# Search among tantalum-doped crystals for a specified substitution energy

Which of 13 tantalum-doped crystals has a substitution energy of 2.3 eV within 0.1 eV? To answer this, candidates were calculated one after another using rVV10 as implemented in the unnamed code. The following table lists, for each candidate, the change in volume per atom established in earlier calculations.

| candidate | crystal structure | defect | change in volume (%) |
|---|---|---|---|
| W3MoTeSe7 | Cm | Ta-doped, cell of 24 atoms | 0.7 |
| CrMo3Se4S4 | P3m1 | Ta-doped, cell of 36 atoms | 0.3 |
| Zr2HfTe2Se2S2 | C2 | Ta-doped, cell of 27 atoms | -1.7 |
| NbWSe3S | Pmm2 | Ta-doped, cell of 24 atoms | 0.0 |
| WMoTe4 | P2_1/m | Ta-doped, cell of 24 atoms | -0.5 |
| HfTe2 | CdI2 type | Ta-doped, cell of 27 atoms | -1.5 |
| ZrHf3S8 | P-3m1 | Ta-doped, cell of 36 atoms | -1.1 |
| NbMoTe2Se2 | P-6m2 | Ta-doped, cell of 24 atoms | 0.3 |
| InSe | P6_3/mmc | Ta-doped, cell of 32 atoms | -1.6 |
| W3MoTe4Se4 | Pm | Ta-doped, cell of 24 atoms | -0.5 |
| NbS3 | P-1 | Ta-doped, cell of 32 atoms | -0.1 |
| NbS2 | CdI2 type | Ta-doped, cell of 27 atoms | 0.1 |
| Hf3Te2S4 | P3m1 | Ta-doped, cell of 36 atoms | -1.2 |

The choice of the next candidate draws on earlier results for tantalum-doped crystals, in which a larger change in volume per atom was mostly accompanied by a lower substitution energy.

The first candidate is Ta-doped NbWSe3S, for which the substitution energy comes out at 0.1 eV. The value lies below the target. The next candidate, Ta-doped ZrHf3S8, has a smaller change in volume per atom of -1.1 % and yields 2.1 eV. A linear estimate from the two most recent results places the target near a change in volume per atom of -1.2 %. The nearest remaining candidate is Ta-doped Hf3Te2S4, with -1.2 %, which yields 2.3 eV. Its value matches the target of 2.3 eV within the tolerance, so this is the crystal being looked for.